The aim is to find the biaxial strain in the (001) plane at which the mean nearest-neighbour distance of GaNi2Cu2Ag3 (Pmmm) reaches 2.6326 Å, to within 0.0005 Å. Calculations with PBE in VASP are used for this. The available settings are limited to -3, -2, -1 and 0 %.

Starting at 0 % gives 2.6208 Å. The search began at one end of the range, where the value came out too low. Moving to the only side left, -2 % gives 2.6312 Å. Moving on in the same direction to -3 % gives 2.6325 Å. That meets the target of 2.6326 Å within the tolerance, and the search stops after three runs.